Which of 16 crystals of space group Cmmm has a density of 14.9 g/cm³, within 0.4 g/cm³? The density is calculated with PBE in VASP for one candidate at a time.

The mean atomic mass of each candidate is already known and is listed below.

| candidate | mean atomic mass (u) |
|---|---|
| VNi3Si8 | 37.64 |
| Hg4Te3S | 152.15 |
| HfTa | 179.72 |
| ZrHfSe4 | 97.60 |
| CuGe3Te4 | 98.98 |
| MnCrO4 | 28.49 |
| BaNaAl8 | 37.62 |
| HfWN | 125.45 |
| AlFe2B2 | 32.06 |
| SrPd4Pt | 118.06 |
| LiZr2InNi | 72.58 |
| Ca3ZrSn2O9 | 39.52 |
| TiMnO4 | 27.80 |
| Rb2PbPBr | 97.80 |
| HfSi2SnO8 | 40.11 |
| SrCu2O3 | 43.78 |

Previous results for crystals of space group Cmmm show mean atomic mass and density rising mostly together, those with a higher mean atomic mass having a higher density. This guides the selection.

1. The calculation for the first candidate, AlFe2B2, yields 5.8 g/cm³.
2. The result is too low. The next candidate therefore has a higher mean atomic mass: Hg4Te3S, at 152.15 u, which gives 8.7 g/cm³.
3. To raise the value, a crystal with a higher mean atomic mass is needed. HfTa, with 179.72 u, gives 14.9 g/cm³.

The result agrees with 14.9 g/cm³ within the tolerance, which identifies this crystal as the one sought.